Sought: the share of Si replaced by Sb at which Ti2WMoSi4 (Pmm2) has a density of states near the Fermi level of 0.46 states/eV per atom, within 0.01 states/eV per atom. Calculated with r2SCAN in VASP. No settings other than 0, 6.25, 12.5 and 25 % are available for runs.

At 0 % the result is 0.41 states/eV per atom.

Run one, at the limit of the range, gave too low a value, which leaves the settings on one side. Of these, 6.25 % is next and yields 0.46 states/eV per atom.

This is within the tolerance. The search is complete after two runs.